**Screening films that contain lanthanum by electron affinity**

This report follows a search among 9 films that contain lanthanum. The target is an electron affinity of 1.570 eV within 0.100 eV, and we calculate each candidate with LDA in CP2K 2026.2. We relax the crystal structures with PBE before these calculations. The following table collects the band gap of the candidates from earlier calculations.

```
candidate	crystal structure	film	band gap (eV)
LaBO3(010)	P2_1/m	7.7 Å	3.62
LaAlO3(100)	I4/mcm	5.4 Å	3.57
La2MgTiO6(010)	P2_1/c	11.3 Å	2.89
LaB5C(110)	P4mm	5.9 Å	0.24
LaAl2BiO6(100)	I-42m	8.1 Å	2.15
LaInCu2O4(010)	C2/m	9.1 Å	1.15
La2O3(0001)	P-3m1	6.2 Å	3.73
KLaTi2O6(100)	I-42m	8.3 Å	2.15
La2SO6(001)	C2/c	8.1 Å	4.06
```

For films that contain lanthanum, earlier results show that the electron affinity mostly falls as the band gap rises, with a larger band gap giving a smaller electron affinity. This steers the search. First we calculate LaB5C(110) and obtain 4.837 eV. We are above the target and move to a larger band gap: La2O3(0001), at 3.73 eV, yields 2.247 eV. Too high. We therefore turn to La2SO6(001), whose band gap is larger at 4.06 eV, and obtain 1.147 eV. With three runs complete, we find no crystal that meets the goal of 1.570 eV. The data and the guiding rule call for a band gap from 3.73 eV to 4.06 eV, and no untried candidate lies in that window. The closest we get is 1.147 eV, for La2SO6(001).